This search looks for the biaxial strain in the (001) plane at which the density of Nb5VN3 (Cm) comes to 7.859 g/cm³, to within 0.010 g/cm³. PET-MAD-S 1.6 calculations, run in UPET. Runs are possible only at -1.5, -0.75, 0, +0.75 and +1.5 %.

First run at 0 % gives 7.916 g/cm³. Current result: too high. Because stretching a crystal usually lowers its density, +1.5 % is the setting to try next. The run gives 7.808 g/cm³. A straight line through the last two runs reaches the target near +0.79 %. Nearest available setting +0.75 % gives 7.862 g/cm³. This is within tolerance of the target, so the search ends.